Solving for the strain along [001] under uniaxial stress at which ZrO2 (Pca2_1) reaches a target minimum direct gap

The target is a minimum direct gap of 4.01 eV for ZrO2 (Pca2_1), within 0.01 eV. The setting to vary is the strain along [001] under uniaxial stress. Each run uses PBEsol in Quantum ESPRESSO 7.5. The search is limited to the settings -1.2, 0, +1.2 and +2.4 %.

First run: at +2.4 %, the value is 3.84 eV. An extreme setting was tried first. The value there is too low. Only one direction is left open. Setting 0 % is run next. It yields 3.97 eV. From the last two runs, a straight line gives about -0.7 %. We take -1.2 %, the nearest setting. It returns 4.01 eV. This is close enough. The search is complete after three runs.